A search among films with (110) faces for a prescribed electron affinity

The question addressed here is which of 13 films with (110) faces has an electron affinity of 3.38 eV, within 0.10 eV. The electron affinity is calculated with PBE0@PBE in GPAW 26.7.0, one candidate at a time. Prior to these calculations, all structures were relaxed with PBEsol. The band gap of each candidate is known from earlier calculations and is listed below.

```
candidate     crystal structure                     film  band gap (eV)
SrF2(110)              fluorite                   10.2 Å          8.157
CdS(110)            zinc blende                    6.2 Å          3.434
ZnSe2(110)                 Pa-3                    4.4 Å          2.709
C(110)                  diamond          7.5 Å, H-capped          3.600
Ta2O5(110)                 Cmmm                    3.7 Å          5.439
ZnGeP2(110)               I-42d                    7.7 Å          1.975
ZnCdTe2(110)              I-42d                    8.9 Å          3.077
CdTe(110)           zinc blende                   11.5 Å          2.728
CsI(110)              CsCl type                   15.9 Å          5.170
InAs(110)                     –  11 Å, As at the surface          1.765
GaN(110)            zinc blende                    8.0 Å          3.458
Pb3SeS2(110)             I4/mmm                    6.0 Å          2.626
Na2BrCl(110)             P4/mmm                    5.8 Å          6.680
```

The choice is guided by earlier results for films with (110) faces, in which those with a larger band gap mostly have a smaller electron affinity.

For C(110), the first candidate, the calculated electron affinity is 0.51 eV.

As the value falls short of the target, the next candidate is chosen with a smaller band gap. This is InAs(110) (1.765 eV), which yields 3.78 eV.

A straight line through the last two results puts the target at a band gap of about 1.989 eV. Of the remaining candidates, ZnGeP2(110) comes nearest (1.975 eV), and it gives 4.13 eV.

The value obtained for ZnGeP2(110) departs from the target rather than approaching it. This shows that the band gap is not the only relevant factor, and further candidates are considered. With the value too high, ZnCdTe2(110) is chosen next for its larger band gap of 3.077 eV. Its result is 3.00 eV.

A straight line through the last two results puts the target at a band gap of about 2.706 eV. Of those left, ZnSe2(110) comes nearest (2.709 eV), and it gives 3.56 eV.

The result lies above the target. Moving to a larger band gap, the next candidate is CdTe(110), at 2.728 eV, and it gives 3.32 eV.

The result matches the target of 3.38 eV, so this is the crystal that was looked for.